**A search among crystals that contain gallium for a given Fermi velocity**

The question here is which of 15 crystals that contain gallium has a Fermi velocity of 7.01 ×10⁵ m/s, within 0.50 ×10⁵ m/s, where the Fermi velocity is calculated with WC in SIESTA one candidate at a time. For each candidate, the mean nearest-neighbour distance is known from earlier work, and the table below summarises it.

```
candidate             mean nearest-neighbour distance (Å)
GaFe3 (Cu3Au type)                                   2.56
GaCuO2 (R3m)                                         1.91
GaAgO2 (P3m1)                                        1.95
AlGaNi2 (Heusler)                                    2.49
Ga2Pt (antifluorite)                                 2.58
GaInBi2 (R-3m)                                       3.00
Ga2Au (antifluorite)                                 2.66
Ga2Cu (CdI2 type)                                    2.55
GaAuPdSb (P3m1)                                      2.67
GaIn2 (CdI2 type)                                    3.16
GaSn (NiAs type)                                     2.91
Al2Ga (CdI2 type)                                    2.85
GaP (rock salt)                                      2.56
GaSi (I-4m2)                                         2.60
Ti2GaMo (P4/mmm)                                     2.71
```

Earlier results for crystals that contain gallium show that those with a larger mean nearest-neighbour distance mostly have a higher Fermi velocity, and this guides which candidate to try next. Starting with GaSi, the Fermi velocity is 11.70 ×10⁵ m/s. The target lies below this value. The next crystal should have a smaller mean nearest-neighbour distance, and AlGaNi2, at 2.49 Å, is chosen. Its result is 7.21 ×10⁵ m/s. That meets the target: AlGaNi2 gives 7.21 ×10⁵ m/s, after two runs in total.